Using r2SCAN in the unnamed plane-wave code, candidates among 10 crystals of space group I-4 that contain arsenic are calculated one by one until one has an effective hole mass within 0.01 mₑ of 0.18 mₑ.

Given data: the minimum direct gap of every candidate, taken from earlier calculations.

<table>
<tr><th>candidate</th><th>minimum direct gap (eV)</th></tr>
<tr><td>Be2GeSnAs4</td><td>1.2</td></tr>
<tr><td>ZnCdSi2As4</td><td>1.3</td></tr>
<tr><td>Al5Sb4As</td><td>2.0</td></tr>
<tr><td>Zn2GeSnAs4</td><td>0.5</td></tr>
<tr><td>MgBeGe2As4</td><td>1.1</td></tr>
<tr><td>MgBeSi2As4</td><td>1.5</td></tr>
<tr><td>Zn2SiGeAs4</td><td>1.1</td></tr>
<tr><td>Al5AsP4</td><td>2.3</td></tr>
<tr><td>Al4GaAs5</td><td>2.3</td></tr>
<tr><td>BeCdSi2As4</td><td>1.5</td></tr>
</table>

For crystals of space group I-4 that contain arsenic, earlier results suggest that a larger minimum direct gap mostly comes with a larger effective hole mass. The candidates are picked with this in mind.

First comes MgBeSi2As4. Its effective hole mass is 0.27 mₑ.

The result lies above the target, so Zn2GeSnAs4, whose minimum direct gap is smaller at 0.5 eV, is tried. It gives 0.08 mₑ.

That is too low, so a crystal with a larger minimum direct gap comes next: ZnCdSi2As4, with a minimum direct gap of 1.3 eV. It gives 0.20 mₑ.

Drawing a straight line through the last two results gives a minimum direct gap of about 1.2 eV for the target. Next, then, is Be2GeSnAs4 (1.2 eV), with 0.18 mₑ.

Match found. The search is complete after four runs.